## Search over biaxial strain in the (010) plane for a given mean nearest-neighbour distance of Ag2Te (P2_1/c)

This part of the data set records a search for the biaxial strain in the (010) plane that brings the mean nearest-neighbour distance of Ag2Te (P2_1/c) to 2.898 Å, to within 0.003 Å, using calculations with PET-OMat-S in UPET 0.3.1. Runs can be carried out at -0.8, 0, +0.8 and +1.6 % and at no other settings.

Starting at 0 %, the value obtained is 2.878 Å. The result up to here was too low. Given that stretching a crystal usually moves its atoms apart, the appropriate next setting was +1.6 %, and it gave 2.914 Å. Drawing a straight line through the two most recent results puts the target at about +0.89 %. The closest setting that can be used is +0.8 %, which gives 2.897 Å. As this lies within the tolerance of the target, the search ended at this point.